Finding the pressure that gives AlPO4 (P3_121) the desired lattice parameter a

This section follows a search for the pressure that brings the lattice parameter a of AlPO4 (P3_121) to 4.66 Å, with a tolerance of 0.03 Å, based on PET-OMat-S runs in UPET. Runs are available at 0, 5, 10 and 15 GPa and at no other settings, which means the setting in question can only be one of these.

The initial run is made at 0 GPa and gives 5.05 Å. It is known that pressure usually shortens the lattice parameters. With the current value too high, this pointed the search toward 5 GPa, and the run there gave 4.82 Å. Drawing a straight line through the two most recent points puts the target at roughly 8.5 GPa, and the run at 10 GPa, the nearest available setting, yields 4.65 Å. This lies within the tolerance, so the search ends here after three runs.